Which of 12 crystals that contain magnesium has a Debye temperature of 493.8 K, within 8.0 K? To find out, we calculate the Debye temperature with HSE06 in the unnamed plane-wave code for one candidate after another. The following table lists the known mean atomic mass of each candidate.

```
candidate,mean atomic mass (u)
MgCdTe2 (P-4m2),98
MgHfF6 (R-3),40
Mg2Cd2Te3S (Cm),86
BaMgAl3 (I-4m2),49
MgZnS2 (P3m1),38
MgTe (rock salt),76
Mg2Sc6N (Fm-3m),37
Y3Mg2Al (P-3m1),57
BaMgSi3 (I-4m2),49
MgTe (R3m),76
Y3MgN (Pm-3m),61
Mg2Cd3S5 (I-4m2),55
```

We rely on a trend seen in earlier results for crystals that contain magnesium. Those with a higher mean atomic mass mostly have a lower Debye temperature.

First we calculate MgZnS2, which gives 351.5 K.

The value lies below the target. The next candidate, Mg2Sc6N, has a lower mean atomic mass of 37 u and yields 491.9 K.

The search therefore ends with this crystal.